Here we search for the biaxial strain in its plane that gives BiSbTe3 (single layer) a band gap of 1.49 eV, to within 0.01 eV. The calculations are done with GLLB-SC, using GPAW. The atomic positions and cell shapes come from an earlier relaxation with PBEsol. Before we look for an answer, keep in mind that calculations can only be run at a fixed set of settings, namely -1, -0.5, 0, +0.5 and +1 %.

We begin at -1 %. This first run gives 1.53 eV. A value that is too high at an extreme setting narrows the search a good deal: only the settings on one side are left. Following this, we move on to -0.5 %. The calculation gives 1.48 eV.

Because this is within the tolerance, the search is finished after two runs. An interpolation between the runs places exactly 1.49 eV at roughly -0.600 %.